Target for this series: a strain normal to the plane of 0.7 % for ZrPCl (P3m1), within 0.1 %, by adjusting the biaxial strain in the (0001) plane. Calculations are done with PBE+D3(BJ) in VASP. No settings other than -1.6, -0.8, +0.8 and +1.6 % could be computed in this series.

A first calculation was made at +0.8 %. It gave -0.4 %. It is known that a crystal that is stretched in a plane usually gets thinner across it. As the present value is too low, the search moved to -0.8 %, which gave 0.3 %. The last two results, joined by a straight line, indicate roughly -1.71 %. At -1.6 %, the closest setting, the result was 0.7 %. The result agrees with the target of 0.7 % within the tolerance, so no further runs are needed. The search took three runs.